**Screening crystals that contain zinc for a target density**

This entry searches 11 crystals that contain zinc for one with a density of 5.306 g/cm³, within 0.300 g/cm³. Each candidate is calculated in turn with PBEsol in GPAW. The mean atomic mass of each candidate is already known and listed below.

```
candidate,mean atomic mass (u)
ZnO (P4_2/mnm),40.69
RbKZn2F6 (P4/mmm),36.93
MgZnSe2 (Fd-3m),61.91
La2Zn3Pt3 (Amm2),132.40
MgZnHg2Se4 (Pmm2),100.84
ZnSnO3 (C2/m),46.42
Ti6ZnNi (Pm-3),51.41
ZnIn2GeO6 (P-6m2),46.36
Zn2InAgSe4 (I-42m),83.67
ZnS (P6_422),48.72
Zn3Pt3Ge2 (R3m),115.83
```

Among crystals that contain zinc, a higher mean atomic mass has mostly gone with a higher density in earlier results. That is a useful guide for picking the next candidate. The first candidate is ZnSnO3, and its density comes out as 5.745 g/cm³. Too high. Moving to a lower mean atomic mass, the next choice is ZnO (40.69 u), which yields 5.474 g/cm³. This crystal is within the tolerance, and the search is complete.